Which of the films that contain selenium has the electron affinity we want

The goal is to find, among 10 films that contain selenium, one with an electron affinity of 2.9 eV to within 0.1 eV. We compute the electron affinity candidate by candidate, using PBE in VASP 6.6.1. The table below lists the band gap of each candidate, known from earlier calculations.

```
candidate          crystal structure                     film  band gap (eV)
Cd2TeSe(11-20)                   R3m                    9.1 Å          1.307
Ca2Zn2SeS3(11-20)               P3m1                    4.2 Å          2.667
AgSbTeSe(11-20)                 P3m1                    4.2 Å          1.694
Zn3TeSe2(110)                      –  12 Å, Te at the surface          1.344
ZnCdSe2(11-20)                   R3m                   12.6 Å          1.315
SnPbSe2(100)                  P4/nmm                    8.7 Å          0.836
Sc2SeC(11-20)                   P3m1                    3.8 Å          0.998
Zn3CdHg2Se6(010)                  Cm                    6.3 Å          1.260
CdHgTeSe(11-20)                  R3m                    4.6 Å          1.557
MgZn4SeS4(11-20)                 R3m                    3.9 Å          2.991
```

Here is what guides the choice: among films that contain selenium, a larger band gap mostly goes with a smaller electron affinity, going by earlier results.

The search opens with AgSbTeSe(11-20), with an electron affinity of 3.4 eV.

That is too high, so a crystal with a larger band gap comes next: Ca2Zn2SeS3(11-20), with a band gap of 2.667 eV. It gives 2.9 eV.

Here we have it: this crystal is the one we wanted.